This search covers 10 crystals of two elements. The target is a shear modulus of 56 GPa, within 3 GPa, calculated with RPBE in the unnamed code for one candidate at a time. Earlier calculations give the volume per atom of each candidate, listed below.

```json
[
  {"candidate": "LaAs", "structure": "rock salt", "volume per atom (Å³)": 30.49},
  {"candidate": "GaAs", "structure": "zinc blende", "volume per atom (Å³)": 24.44},
  {"candidate": "AlAs", "structure": "zinc blende", "volume per atom (Å³)": 24.03},
  {"candidate": "LaAs", "structure": "P6_3/mmc", "volume per atom (Å³)": 37.16},
  {"candidate": "BAs", "structure": "zinc blende", "volume per atom (Å³)": 14.18},
  {"candidate": "SiGe", "structure": "zinc blende", "volume per atom (Å³)": 22.44},
  {"candidate": "LaAs", "structure": "zinc blende", "volume per atom (Å³)": 40.58},
  {"candidate": "InAs", "structure": "zinc blende", "volume per atom (Å³)": 30.60},
  {"candidate": "LaAs", "structure": "NiAs type", "volume per atom (Å³)": 31.49},
  {"candidate": "ZrO2", "structure": "Pca2_1", "volume per atom (Å³)": 11.90}
]
```

For crystals of two elements, previous results indicate that the shear modulus is mostly lower where the volume per atom is larger. Candidates are chosen accordingly.

The search begins with ZrO2. Its shear modulus is calculated as 82 GPa. The value lies above the target. The next candidate has a larger volume per atom: SiGe, at 22.44 Å³, which gives 55 GPa. This matches the target of 56 GPa within the tolerance, so the search is complete.